## Tuning the Poisson's ratio of BAs (zinc blende) through the pressure

To find the pressure at which BAs (zinc blende) attains a Poisson's ratio of 0.1695, within 0.0020, we performed a series of PBEsol calculations with Quantum ESPRESSO. Since runs are possible only at 0, 2.5, 5 and 10 GPa, the answer is restricted to these values.

The first calculation, at 2.5 GPa, gives 0.1601. With the value below the target and only one run available, we probed the dependence with a calculation at 10 GPa, which gives 0.1898. From a linear estimate through the previous two runs, the target should lie at about 4.9 GPa. The closest setting that can be used is 5 GPa, and it gives 0.1690. This value lies within the tolerance, so the search was complete after three runs.